This section finds the biaxial strain in the (10-10) plane at which WO3 (P6/mmm) has a volume per atom of 15.70 Å³, within 0.04 Å³. The runs use SevenNet-0 in SevenNet. The calculations cover only the settings -3, -2, -1 and 0 %.

The search starts at -1 %. This gives 15.44 Å³. The next run uses 0 % and gives 15.70 Å³. This choice follows from the last result, which was too low, and from the fact that stretching a crystal usually gives it more volume. With this, the target is reached. Two runs were needed in total.